We look for the share of Na replaced by Rb that gives NaBr (rock salt) a Young's modulus of 25 GPa, within 1 GPa. Each run is a PET-OMAD-S calculation in UPET. Runs were possible at a fixed set of settings only. These were 0, 25, 75 and 100 %.

The search begins at 0 %, with a result of 31 GPa. A value that is too high at an end of the range leaves just one direction to go. So the search moves to 75 %. This run gives 20 GPa. A linear estimate from the last two results points to about 41 %. We run the closest setting, 25 %, and get 25 GPa. This is close enough to the target of 25 GPa. The search stops after three runs.